Finding a crystal with a chosen ionisation energy among films with (101) faces

Using r2SCAN in GPAW, we work through 10 films with (101) faces, one at a time, in search of an ionisation energy of 4.261 eV within 0.070 eV.

The table below collects the band gap of every candidate from earlier calculations.

| candidate | crystal structure | film | band gap (eV) |
|---|---|---|---|
| CaWO4(101) | I4_1/a | 9.5 Å | 4.7 |
| Bi2SeO2(101) | I4/mmm | 11.1 Å | 1.8 |
| RbInTe2(101) | I4/mcm | 5.6 Å | 2.2 |
| InTlTe2(101) | I4/mcm | 10.9 Å | 1.1 |
| ZnIn2Se4(101) | I-42m | 15.3 Å | 1.3 |
| BaRu2As2(101) | I4/mmm | 3.9 Å | 0.2 |
| Hf2N2O(101) | I4/mmm | 7.4 Å | 3.0 |
| SiGe2(101) | I4_1/amd | 11.6 Å, H-capped | 1.2 |
| NaMgSb(101) | P4/nmm | 11.8 Å | 0.9 |
| Bi2TeO2(101) | I4/mmm | 11.4 Å | 0.9 |

Earlier results establish a rule that holds for films with (101) faces: the band gap and the ionisation energy mostly rise together. This rule steers the search.

For the first candidate, ZnIn2Se4(101), the calculation yields 6.055 eV. This is too high, so we turn to a crystal with a smaller band gap: BaRu2As2(101), with 0.2 eV, which gives 4.304 eV. The result matches the target within the tolerance, which identifies this crystal as the one sought.